## Thickness of a hydrogen-capped film with (010) faces as a control on the ionisation energy of Si7Ge (Cmm2)

The task is to find the thickness of a hydrogen-capped film with (010) faces at which the ionisation energy of Si7Ge (Cmm2) reaches 5.419 eV, within 0.040 eV, using HSE06@PBE calculations in GPAW. All calculations start from structures previously relaxed with PBE. Runs are possible at 4.7, 9.5, 14.2 and 19 Å only, so the answer has to be one of these settings.

At 14.2 Å, the first run yields 4.746 eV.

Since the value is below the target and a single run gives no direction, a second run follows at 4.7 Å, giving 5.410 eV. This is within the tolerance, and the search ends after two runs.